## Setting the lattice parameter b of AlCu (C2/m) with the share of Al replaced by Hg: a worked example

Here is our question. At which share of Al replaced by Hg does the lattice parameter b of AlCu (C2/m) reach 4.168 Å, within 0.005 Å? We answer it with HSE06 calculations in the unnamed plane-wave code. Keep in mind that only a few settings are available. They are 0, 5, 10 and 20 %.

We begin at 5 %. The first run gives 4.120 Å.

The value falls short of the target. To learn which way to go, we need another point. At 20 % we obtain 4.180 Å.

Runs at 5 % and 20 % enclose the target. The next setting, 10 %, sits between them. It yields 4.155 Å.

We are left with two neighbouring settings, 10 % and 20 %. Their results enclose the target, 4.168 Å. Still, neither is close enough. The best we have is 20 %, which gives 4.180 Å. A linear estimate puts the target at about 15.2 %.